## Which of the crystals of two elements has the wanted density

The aim is to find, among 9 crystals of two elements, one with a density of 17.675 g/cm³, within 0.600 g/cm³. Candidates are calculated one by one with PBE in VASP. Each candidate's mean atomic mass, known beforehand, is given below.

| candidate | mean atomic mass (u) |
|---|---|
| NbW6 (I4/mmm) | 171 |
| CaGa5 (F-43m) | 65 |
| NiTe2 (CdI2 type) | 105 |
| Al3Mo (I4/mmm) | 44 |
| ZrHf3 (Imm2) | 157 |
| W4N3 (I4/mmm) | 111 |
| YCd3 (Fm-3m) | 107 |
| SiO2 (Cm) | 20 |
| SrMg2 (cubic Laves) | 45 |

In earlier results for crystals of two elements, mean atomic mass and density mostly rise together. A candidate with a higher mean atomic mass is therefore expected to have a higher density.

For YCd3, the first candidate, the density comes out as 7.599 g/cm³.

Since the value is too low, NbW6 is tried next for its higher mean atomic mass of 171 u. It gives 17.298 g/cm³.

A match. Search finished after two runs.